# Choice of thickness of a film with (110) faces for a target ionisation energy in GaN (zinc blende)

Task: find the thickness of a film with (110) faces that brings the ionisation energy of GaN (zinc blende) to 5.799 eV (tolerance 0.006 eV). Method: PBEsol, program: the unnamed code. Runs can be carried out at 4.9, 8.1, 11.3 and 14.6 Å and at no other setting.

A first calculation at 14.6 Å returns 5.818 eV. The first run, made at the end of the available range, gave too high a value. This leaves the settings on one side only. Of these, 8.1 Å is next, and it yields 5.801 eV. The tolerance is met, so no further run is needed.